This section describes a search for the biaxial strain in the (110) plane that brings the in-plane stress of NbRh3 (Cu3Au type) to −8.23 GPa, with a tolerance of 2.00 GPa. All runs use HSE06 in the unnamed code. Only the settings -3, -1.5, +1.5 and +3 % are available for runs.

A first calculation at −3 % yields −19.78 GPa.

The next setting is −1.5 %, since the value so far is too low and more stretching needs more tensile stress. The run with −1.5 % returns −9.60 GPa. This result is accepted as within the tolerance, and the search is concluded.